# Searching oxygen-doped crystals for a chosen change in volume per atom

The goal here is to find, among 9 oxygen-doped crystals, a crystal with a change in volume per atom of 0.536 %, within 0.050 %. Each candidate is calculated separately with PBEsol in Quantum ESPRESSO 7.5. The distance to the site's neighbours of each candidate is known from earlier calculations and is listed below.

\begin{tabular}{lrrr}
\hline
candidate & crystal structure & defect & mean distance to neighbours (Å) \\
\hline
Sc3InN4 & Pmmm & O-doped, cell of 32 atoms & 2.3353 \\
Ba3NaN & P6\_3/mmc & O-doped, cell of 30 atoms & 2.7148 \\
BaCd2P2 & P-3m1 & O-doped, cell of 30 atoms & 2.6803 \\
Ti3InN4 & Pm-3m & O-doped, cell of 32 atoms & 2.3377 \\
Y2Sc2AlN5 & R3m & O-doped, cell of 30 atoms & 2.3807 \\
ZrN & rock salt & O-doped, cell of 54 atoms & 2.3414 \\
HfNbN2 & P-6m2 & O-doped, cell of 36 atoms & 2.2622 \\
Zr2NbN3 & P-3m1 & O-doped, cell of 24 atoms & 2.3275 \\
Cu3NF3 & Pm-3m & O-doped, cell of 28 atoms & 2.1641 \\
\hline
\end{tabular}

The choice of candidate is guided by earlier results for oxygen-doped crystals, in which a larger distance to the site's neighbours mostly came with a smaller change in volume per atom.

A first calculation for O-doped ZrN gives 0.005 %. Since the result is below the target, we look for a smaller distance to the site's neighbours. O-doped Cu3NF3, at 2.1641 Å, gives 0.927 %. The linear estimate from the last two results is a distance to the site's neighbours of about 2.2393 Å. The closest remaining candidate is O-doped HfNbN2, with 2.2622 Å, and it yields 0.161 %. The search ends without finding the crystal. As the rule guiding the search and the results so far suggest, its distance to the site's neighbours should be between 2.1641 Å and 2.2622 Å. No candidate that has not yet been tried lies in this interval. Of the crystals computed, O-doped HfNbN2 gave the closest value, 0.161 %.